The task is to pick from 11 zinc-doped crystals the one whose substitution energy is 0.64 eV, to within 0.08 eV. Each candidate in turn is calculated with PET-OMat-S, using UPET 0.3.1.

From earlier calculations, the candidates have these changes in volume per atom:

```
candidate  crystal structure                      defect  change in volume (%)
InCuSe2                I-42d  Zn-doped, cell of 32 atoms                  −1.8
NiPtSi2               Pmn2_1  Zn-doped, cell of 32 atoms                   1.5
Al2InAsN2              I-4m2  Zn-doped, cell of 30 atoms                  −2.4
Ti2CuS4               spinel  Zn-doped, cell of 28 atoms                   1.2
Al3AsP2                 Imm2  Zn-doped, cell of 30 atoms                   0.2
Li3MgAl4               P-4m2  Zn-doped, cell of 32 atoms                   0.6
AlGa2PN2                  Cm  Zn-doped, cell of 24 atoms                  −0.7
VAlFe2               Heusler  Zn-doped, cell of 32 atoms                   1.3
Co2B                  I4/mcm  Zn-doped, cell of 24 atoms                   1.1
TiTaAlC                P-3m1  Zn-doped, cell of 32 atoms                   0.1
ScAl2GaN4                 Pm  Zn-doped, cell of 32 atoms                   0.7
```

In zinc-doped crystals, a larger change in volume per atom tends to come with a higher substitution energy. Earlier results show this, and it steers the next pick. The first calculation, for Zn-doped InCuSe2, gives a substitution energy of −0.09 eV. This lies below the target. We move to a larger change in volume per atom and pick Zn-doped AlGa2PN2 (−0.7 %). It gives 0.49 eV. The result falls short of the target, so a larger change in volume per atom is needed. Zn-doped TiTaAlC has 0.1 % and gives 0.60 eV. This is the crystal we looked for.